We want to know the strain along [0001] under uniaxial stress for which the band gap of MgCd5S6 (P31m) comes to 2.879 eV within 0.008 eV. Calculations with GLLB-SC, carried out in GPAW, will tell us. The structures entering these calculations come from an earlier relaxation with r2SCAN. The calculations in this exercise can only be run at the following settings: 0, +1, +2 and +3 %.

The first calculation, at 0 %, yields 2.927 eV. Since the first run already sat at an end of the range and came out too high, the search can only move the other way. +1 % gives 2.881 eV. Since the value now falls within the tolerance, no further runs are needed, and the search finishes after two runs.